# A screen of crystals of space group P-4m2 for a given transverse speed of sound

Here we have 11 crystals of space group P-4m2. We want one whose transverse speed of sound is 3.6 km/s, give or take 0.1 km/s. The runs use PET-OMat-S+D3(BJ) in UPET, one candidate at a time. The table shows the volume per atom for each candidate. These values come from earlier calculations.

```
candidate   volume per atom (Å³)
Ga3InAs4                    24.3
Al4AsP3                     20.9
Cd2TeS                      29.7
Ga2AsP                      21.5
YScN2                       16.1
Zn2SeS                      21.0
Hg2SeS                      27.7
Cd2SeS                      26.9
ZrTiCo2As2                  15.1
GaAlAs2                     22.9
Ga3InN4                     12.5
```

Earlier results for crystals of space group P-4m2 show a pattern. Those with a larger volume per atom mostly have a lower transverse speed of sound. We use this to choose the next candidate. The first candidate is Ga3InAs4. Its transverse speed of sound comes out as 2.5 km/s. This lies below the target. So we move to a smaller volume per atom. YScN2 has 16.1 Å³ and gives 3.0 km/s. The value is below the target. Next comes Ga3InN4, whose volume per atom is smaller at 12.5 Å³. The result is 3.8 km/s. The straight line through the last two results reaches the target at a volume per atom of about 13.4 Å³, and ZrTiCo2As2 (15.1 Å³) is closest among those left. It gives 3.5 km/s. With this crystal the search is complete.